Finding the biaxial strain in the (0001) plane that gives ZrTe2 (CdI2 type) the wanted mean nearest-neighbour distance

Goal: find the biaxial strain in the (0001) plane at which ZrTe2 (CdI2 type) has a mean nearest-neighbour distance of 2.884 Å, give or take 0.001 Å. Method: LDA in CP2K. The runs are limited to the following settings: 0, +1, +2 and +3 %.

First run at 0 %: 2.864 Å. The value so far is too low. Since stretching a crystal usually moves its atoms apart, the next run goes to +2 %, which gives 2.877 Å. The last two runs, joined by a straight line, hit the target at roughly +3.1 %. +3 % is the nearest setting I can use, and it gives 2.884 Å. That meets the target of 2.884 Å within the tolerance. The search is finished.